A series of PET-OMAD-S calculations with UPET was used to identify the share of Sb replaced by P at which the longitudinal speed of sound of AlSb (zinc blende) comes to 5.64 km/s, within 0.20 km/s. Calculations are available only at the following settings: 0, 25, 50, 75 and 100 %.

An initial calculation at 25 % yields 4.97 km/s. As the result lies below the target and a single run does not indicate which way to proceed, we tried 75 %, which gives 6.37 km/s.

The straight line through the last two points meets the target at roughly 49 %. We therefore ran 50 %, the nearest available setting, and obtained 5.58 km/s. With the target of 5.64 km/s reproduced within the tolerance, the search is complete.